Searching among crystals of space group P3m1 that contain sulfur for a set value of maximum zone-centre phonon frequency without LO shift

This search covers 12 crystals of space group P3m1 that contain sulfur. The target is a maximum zone-centre phonon frequency without LO shift of 483.9 cm⁻¹, within 3.0 cm⁻¹. MACE-MPA-0+D3(BJ) calculations in MACE 0.3.16 are run for one candidate at a time.

For each candidate, the bulk modulus is already available from earlier calculations. These values are collected in the following table.

```
candidate   bulk modulus (GPa)
HfSeS                       36
GaInS2                      30
Zn3Cd2HgS6                  64
Sn3Se4S2                    31
PtSnS4                      54
Zn3Cd3Se5S                  56
Ga4Se3S                     37
W2Mo2SeS7                   70
Mg2Zn3HgS6                  66
TiSn2SeS5                   37
Mg2Cd4SeS5                  56
TiSn3Se5S3                  31
```

Within crystals of space group P3m1 that contain sulfur, the bulk moduli and maximum zone-centre phonon frequencies without LO shift from earlier results mostly rise together. A higher bulk modulus thus points to a higher maximum zone-centre phonon frequency without LO shift. This guides which candidate is tried next.

First, Mg2Zn3HgS6 is calculated. The result is 381.3 cm⁻¹.

This is too low. A crystal with a higher bulk modulus is next: W2Mo2SeS7, with 70 GPa. It gives 483.3 cm⁻¹.

The target is reached with W2Mo2SeS7, at 483.3 cm⁻¹. This took two runs.